Calculations with LDA in VASP were run to find the biaxial strain in the (0001) plane that brought the in-plane stress of Sn4Se3S5 (R3m) to -1.667 GPa within 0.200 GPa. Runs were possible only at -1.6, -0.8, +0.8 and +1.6 %.

The search started at +0.8 %, which gave 0.795 GPa. The last result was too high. The next setting, -0.8 %, was chosen on the side indicated by the fact that more stretching needs more tensile stress. It gave -0.847 GPa. The last two runs, joined by a straight line, indicated about -1.60 %. At -1.6 %, the closest available, the result was -1.788 GPa. That value lay within the tolerance, and the search was closed.

All runs from the steps above were collected in the table below, earliest first.

| strain (%) | in-plane stress (GPa) |
|---|---|
| 0.8 | 0.795 |
| -0.8 | -0.847 |
| -1.6 | -1.788 |